The density of AgSbSe2 (P3m1) as a function of pressure

For AgSbSe2 (P3m1), the task is to locate the pressure that gives a density of 6.063 g/cm³, with a tolerance of 0.040 g/cm³. The runs are done with LDA in SIESTA. It is worth keeping in mind that the runs are limited to a fixed set of settings, namely 0, 2, 4 and 6 GPa.

Our first run is at 0 GPa. It gives 5.736 g/cm³.

Our current result is too low. We know from physics that pressure raises the density. This points to 2 GPa as the next setting, and the calculation gives 5.968 g/cm³.

We continue in the same direction to 6 GPa, since the last step did not go far enough, and obtain 6.359 g/cm³.

With the target between the values at 2 GPa and 6 GPa, the next setting is 4 GPa, between the two, and the result is 6.171 g/cm³.

Since 2 GPa and 4 GPa are adjacent settings and the target of 6.063 g/cm³ lies between their results, the search cannot be refined any further. Neither result is within the tolerance. We report 2 GPa as the closer one, with 5.968 g/cm³. Drawing a straight line between the two results, the target would be reached at about 2.9 GPa.